For WO3 (P4/ncc), the strain along [110] under uniaxial stress is varied until the band gap comes to 1.06 eV, within 0.05 eV. The calculations use rev-vdW-DF2 in VASP. The structures used here come from an earlier relaxation with r2SCAN. The choice of setting is restricted to -3, -1.5, 0, +1.5 and +3 %.

Run 1, at 0 %: 1.18 eV. Since one run cannot show the direction, and the value is above the target, the next run is at +1.5 %. It yields 0.91 eV. 0 % and +1.5 % are adjacent and their results straddle 1.06 eV. Neither is close enough. 0 % gives the smaller deviation, with 1.18 eV. On a straight line, 1.06 eV would be reached at about +0.7 %.